Let me now determine at which pressure the bulk modulus of AlN (wurtzite) equals 219 GPa to within 4 GPa. I calculate it with PBEsol, running VASP 6.6.1. My calculations are limited to the following settings: 0, 5, 10, 15 and 20 GPa.

My first calculation is at 0 GPa. It gives 202 GPa.

My first run used a setting at one end of the range, and the value came out too low. That leaves settings on one side only, so I try 5 GPa next, which gives 221 GPa.

The result lies within the tolerance of the target, so I am done after two runs.

For exactly 219 GPa, interpolation between the runs gives about 4.47 GPa.